## Screening crystals of three elements by minimum direct gap

Search among 15 crystals of three elements for a minimum direct gap of 4.29 eV, within 0.10 eV. Each candidate is calculated separately with PBE+U, using SIESTA 5.4.2. The structures used here are those relaxed with PBE. Known in advance for every candidate: the mean atomic mass.

| candidate | structure | mean atomic mass (u) |
|---|---|---|
| HfTiO4 | I-4m2 | 48.39 |
| TiSi2O6 | C222 | 22.23 |
| ZrGeO4 | Pmn2_1 | 37.98 |
| SiGeO4 | C2 | 27.45 |
| BaTiO3 | Amm2 | 46.64 |
| GeSnO3 | Amm2 | 47.87 |
| ZrHf2O6 | Immm | 60.47 |
| TiSiO4 | Fmmm | 23.32 |
| TiGeO3 | Amm2 | 33.70 |
| ZrTiO4 | Pmn2_1 | 33.85 |
| Si3SnO8 | C2/m | 27.58 |
| ZrGeO3 | Amm2 | 42.37 |
| HfTiO4 | P2_1 | 48.39 |
| MnSnO3 | R-3 | 44.33 |
| Si2GeO6 | C222 | 24.98 |

Earlier results for crystals of three elements show that those with a higher mean atomic mass mostly have a smaller minimum direct gap. This guides the choice of the next candidate. The search begins with TiSiO4, which gives 3.67 eV. The last result is too low, so the next candidate has a lower mean atomic mass: TiSi2O6, with 22.23 u. It gives 4.32 eV. The tolerance is met, and the search ends with this crystal.